The task is to find, among 16 crystals with the cubic perovskite structure, one whose shear modulus is 48.8 GPa within 6.0 GPa. The shear modulus comes from r2SCAN calculations in VASP, run for one candidate at a time.

The table lists the mean nearest-neighbour distance for each candidate, as obtained in earlier calculations.

```
candidate  mean nearest-neighbour distance (Å)
CaSnO3                                   2.176
YAlO3                                    1.992
SrTiO3                                   2.119
CaGeO3                                   2.024
BaSiO3                                   2.053
CsPbBr3                                  3.204
ScInO3                                   2.178
CsGaCl3                                  2.786
KPbCl3                                   3.057
CsPbI3                                   3.438
TlBiO3                                   2.306
CaSiO3                                   1.935
LaScO3                                   2.195
TaAgO3                                   2.145
KCdF3                                    2.382
KCaF3                                    2.393
```

The choice follows a trend seen in earlier results for crystals with the cubic perovskite structure: those with a larger mean nearest-neighbour distance mostly have a lower shear modulus.

1. Starting with YAlO3, the calculated shear modulus is 154.4 GPa.
2. To bring the value down, the next candidate has a larger mean nearest-neighbour distance: CsGaCl3 (2.786 Å). The result is 16.3 GPa.
3. To bring the value up, the next candidate has a smaller mean nearest-neighbour distance: KCdF3 (2.382 Å). The result is 24.0 GPa.
4. That is too low, so the next pick has a smaller mean nearest-neighbour distance: ScInO3, with 2.178 Å. It gives 45.8 GPa.

The value is acceptably close to 48.8 GPa, which makes this crystal the answer.